Calculations with PBEsol in the unnamed plane-wave code are used to find, among 12 crystals that contain vanadium, a crystal with a density of states near the Fermi level of 0.998 states/eV per atom, within 0.020 states/eV per atom. The candidates are treated one at a time.

The volume per atom of each candidate is known from earlier calculations and is listed in the following table.

```
candidate         volume per atom (Å³)
Ta3VC4 (Cmmm)                    10.47
VCoB2 (I-4m2)                     8.23
Nb2VCN2 (I4/mmm)                 10.11
HfTaVC2 (R3m)                    12.23
ZrVC2 (R-3m)                     10.63
VAl2 (P6/mmm)                    14.40
HfV3N4 (Pm-3m)                    9.34
LuVMo2 (P2/m)                    16.53
TaVGe (P4/nmm)                   14.91
HfVSi2 (P2_1/m)                  14.88
VP (P6_3/mmc)                    13.33
TaV (CsCl type)                  15.36
```

As earlier results for crystals that contain vanadium show, those with a larger volume per atom mostly have a higher density of states near the Fermi level as well, and this relationship informs the order in which candidates are examined.

1. As the first candidate, VCoB2 is calculated, yielding a density of states near the Fermi level of 0.496 states/eV per atom.
2. To raise the result, a candidate with a larger volume per atom is selected, namely HfTaVC2 (12.23 Å³). It yields 0.401 states/eV per atom.
3. With HfTaVC2, the result diverged from the target in spite of the rule of thumb, which suggests that more than the volume per atom is involved. Since the result falls short of the target, the next candidate is chosen with a larger volume per atom. This is LuVMo2, with a volume per atom of 16.53 Å³, and its calculation yields 1.010 states/eV per atom.

This crystal is therefore the one that was sought, and the search ends after three runs.